## Matching a desired defect formation energy within a set of point defects in crystals that contain nitrogen

The task is to find, among 9 point defects in crystals that contain nitrogen, a crystal whose defect formation energy is 6.432 eV, allowing a deviation of 0.200 eV. We calculate the candidates one after another with PBEsol in VASP 6.6.1. The table below lists the outward shift of the neighbours of each candidate, as known from earlier calculations.

\begin{tabular}{lrrr}
\hline
candidate & crystal structure & defect & mean outward shift of neighbours (Å) \\
\hline
Sc2AlInN4 & Pmm2 & N vacancy (site 1 of 4), cell of 31 atoms & 0.018 \\
TiMoN2 & Pmm2 & Mo-on-Ti antisite, cell of 32 atoms & -0.001 \\
Hf2TiC2N & I4mm & C vacancy (next to 5 Hf and 1 Ti), cell of 29 atoms & 0.071 \\
TaNb2CN2 & P-6m2 & Nb vacancy, +1.5\% biaxial strain in the (0001) plane, cell of 23 atoms & 0.126 \\
Ti2CN & Pmmn & Ti vacancy (next to 2 C and 4 N), cell of 31 atoms & 0.071 \\
ZnSiN2 & R3m & Zn-on-Si antisite, cell of 28 atoms & 0.202 \\
Ti2InN3 & P-3m1 & N vacancy (next to 6 Ti), cell of 23 atoms & 0.081 \\
Sn3N4 & P31c & N vacancy (site 1 of 4), cell of 27 atoms & -0.095 \\
Al2B3N5 & Cm & N vacancy (site 5 of 5), cell of 29 atoms & 0.312 \\
\hline
\end{tabular}

Earlier results for point defects in crystals that contain nitrogen show that those with a larger outward shift of the neighbours mostly have a higher defect formation energy. We use this trend to guide our choice.

The first candidate is the Zn-on-Si antisite in ZnSiN2, with a calculated defect formation energy of 1.866 eV. Because this is too low, the next run is for the N vacancy in Al2B3N5, a crystal with a larger outward shift of the neighbours (0.312 Å). It yields 6.314 eV. This is the crystal we were looking for, and the search ends here after two runs.